Question: at what share of N replaced by As does the lattice parameter a of Ta2Nb3N5 (C2) reach 10.585 Å, within 0.010 Å? I answered this with MACE-MPA-0 calculations in MACE 0.3.16. There are no runs outside 0, 6.67, 10 and 20 %, so intermediate settings cannot be checked.

I began at 6.67 % and got 10.721 Å.

That is too high, and one run does not show which direction helps, so I ran 10 % as well: 10.776 Å.

Reversing direction to 0 % gives 10.582 Å.

This meets the target within the tolerance. Total: three runs.